# Tuning the lattice parameter b of TaNb2VN4 (Pmm2) by pressure

To find the pressure at which the lattice parameter b of TaNb2VN4 (Pmm2) comes to 5.6186 Å within 0.0020 Å, we ran PBEsol calculations in VASP 6.6.1. Runs were only possible at 0, 3, 6 and 9 GPa.

The first run, at 9 GPa, gave 5.5799 Å. Because pressure usually shortens the lattice parameters and the last result was too low, the next setting followed directly: 6 GPa. Its run gave 5.5926 Å.

Following a straight line through the last two points, the target should be reached near -0.1 GPa. We used 0 GPa, the nearest available setting, and obtained 5.6189 Å. It lay within the tolerance, and the search stopped there.

The following table lists the runs in the order in which they were done.

```
pressure (GPa)   b (Å)
9               5.5799
6               5.5926
0               5.6189
```